Using CP2K with PBE, I determine at which pressure the lattice parameter c of TaSbO5 (I4mm) is 8.93 Å, to within 0.03 Å. The set of settings I can compute is fixed to 0, 2.5, 5 and 7.5 GPa, and no other setting can be checked.

At 0 GPa, the first calculation yields 9.31 Å. So far the value is too high. It is known that pressure usually shortens the lattice parameters. I therefore choose 5 GPa as the next setting and obtain 9.00 Å. The value moved toward the target without reaching it, so I continue to 7.5 GPa. It gives 8.84 Å. I stop here with no setting inside the tolerance. The results for the adjacent settings 5 GPa and 7.5 GPa lie on either side of 8.93 Å. Of these, 5 GPa comes closer, at 9.00 Å. Interpolating linearly between them, I would expect the target at about 6.1 GPa.